### Control of the uniaxial stress of ZnCdO2 (P3m1) through the strain along [1-100] under uniaxial stress

The question here is at which strain along [1-100] under uniaxial stress the uniaxial stress of ZnCdO2 (P3m1) reaches 0.73 GPa, within 0.07 GPa. I answered it with PBEsol+D3 calculations in SIESTA. I could run the calculations only at the following settings: -1, -0.5, +0.5 and +1 %.

A first run at +0.5 % resulted in 0.37 GPa.

It is known that more stretching needs more tensile stress. Because the current value was too low, this pointed to +1 % as the next setting, and the run there gave 0.71 GPa. The result meets the target of 0.73 GPa within the tolerance, which ended the search after two runs.